The task is to find, among 13 point defects in crystals that contain aluminium, a crystal with a maximum gap near the Fermi level of 0.567 eV give or take 0.100 eV. We work through the candidates one by one, using PBEsol in the unnamed code. From earlier calculations, we already know the change in volume per atom of each candidate. The table below lists these values.

| candidate | crystal structure | defect | change in volume (%) |
|---|---|---|---|
| MgAl2O4 | Cmcm | 6.25% S | 7.2 |
| Ba3AlAs3 | Cmce | Sr-doped, cell of 28 atoms | -0.9 |
| AlAgO2 | Pna2_1 | Zn-doped, cell of 32 atoms | 0.8 |
| AlGa2InO6 | R3 | Hg-doped, cell of 40 atoms | 3.0 |
| AlAgS2 | P3m1 | Hg-doped, cell of 36 atoms | 2.0 |
| Al2O3 | R-3c | Hg-doped, cell of 70 atoms | 2.1 |
| Al5Ga2Sb2As5 | R3m | Zn-doped, cell of 42 atoms | -0.4 |
| AlCuSe2 | I-42d | Cd-doped, cell of 40 atoms | 2.7 |
| AlGa2Sb3 | C222_1 | 6.25% Mg | 0.5 |
| AlGa3O6 | R3 | In-doped, cell of 40 atoms | 2.9 |
| Al2Ga3As5 | R3m | Sb-doped, cell of 40 atoms | 1.2 |
| MgAlInO4 | R3m | Ge-doped, cell of 28 atoms | 2.4 |
| Al2AsP | P3m1 | Ga-doped, cell of 48 atoms | 0.0 |

When choosing among point defects in crystals that contain aluminium, it helps that a larger change in volume per atom has mostly gone with a larger maximum gap near the Fermi level in earlier results for such crystals. We let this guide the search.

1. We begin with Ga-doped Al2AsP, which gives 1.369 eV.
2. The value lies above the target, so we turn to Sr-doped Ba3AlAs3, whose change in volume per atom of -0.9 % is smaller. It comes out at 0.601 eV.

So this crystal is the one we were searching for, and we can stop here.